The aim is the biaxial strain in the (001) plane at which the volume per atom of TiNb2VSe8 (C2/m) comes to 20.719 Å³, within 0.050 Å³. The runs use PBEsol in GPAW. No setting other than -0.75, 0, +0.75 and +1.5 % can be run.

A first calculation at 0 % returns 20.398 Å³. The value so far is too low. Since stretching a crystal usually gives it more volume, the next run uses +0.75 %, which gives 20.630 Å³.

Still short of the target after a step in the right direction. Going on to +1.5 % gives 20.857 Å³. Between +0.75 % and +1.5 % the result crosses 20.719 Å³, yet neither setting falls within tolerance. The nearer of the two is +0.75 %, giving 20.630 Å³. Interpolating linearly between them gives about +1.04 % for the target.